At what pressure is the band gap of InHO2 (Pnnm) equal to 1.88 eV, within 0.02 eV? We settle this with PBEsol calculations in the unnamed code. In this set of calculations, runs are possible at -2, -1, 0, 0.3, 0.7, 1.5, 3, 7.5 and 10 GPa and nowhere in between.

We start at 3 GPa and get 2.10 eV. Too high so far. A second run at 0 GPa, to learn the direction, gives 1.98 eV. A straight line through the last two runs reaches the target at about -2.50 GPa. The nearest available setting is -2 GPa, and it gives 1.89 eV. This is within the tolerance, and no further runs are needed.